Search among crystals that contain indium for a target minimum direct gap

To find which of 8 crystals that contain indium reaches a minimum direct gap of 0.7 eV within 0.1 eV, we ran PBE+D3(BJ) calculations in GPAW 26.7.0, one candidate at a time. The structures used here had been relaxed beforehand with r2SCAN.

For each candidate, the mean atomic mass was known beforehand:

```
candidate    structure  mean atomic mass (u)
Rb2KInF6         Fm-3m                  43.9
KInAg2F6         Fm-3m                  48.4
AlGa2InSb4        Pmm2                  96.0
In2O3             R-3c                  55.5
In4BP5              Cm                  62.5
AlGa2In2As5         Cm                  77.1
KInS2             R-3m                  54.5
GaInO3        P6_3/mmc                  46.5
```

Earlier results had shown that, for crystals that contain indium, the mean atomic mass and minimum direct gap mostly move in opposite directions, a higher mean atomic mass going with a smaller minimum direct gap. This informed the choice.

1. The first candidate was Rb2KInF6, and its minimum direct gap came out as 5.6 eV.
2. The value was above the target. We moved to a higher mean atomic mass and took AlGa2InSb4 (96.0 u), which gave 0.2 eV.
3. The result fell short of the target, so we went to AlGa2In2As5, whose mean atomic mass of 77.1 u is lower. It gave 0.2 eV.
4. Since the result was too low, we chose In4BP5, with a lower mean atomic mass (62.5 u). Its result was 0.7 eV.

This was the crystal we were looking for, so the search ended after four runs.